BN (single layer): finding the right share of B replaced by Al for a target in-plane Young's modulus

We want the in-plane Young's modulus of BN (single layer) at 113 N/m, within 5 N/m, and need the share of B replaced by Al that gets us there. Method: SevenNet-l3i5, program: SevenNet 0.13.0. The available settings are limited to 0, 25, 50, 75 and 100 %, and the answer must be sought among these.

We started at 75 % and got 127 N/m.

Above target. A second run at 100 % should show the direction. It gives 114 N/m.

That matches 113 N/m within the tolerance. Search finished.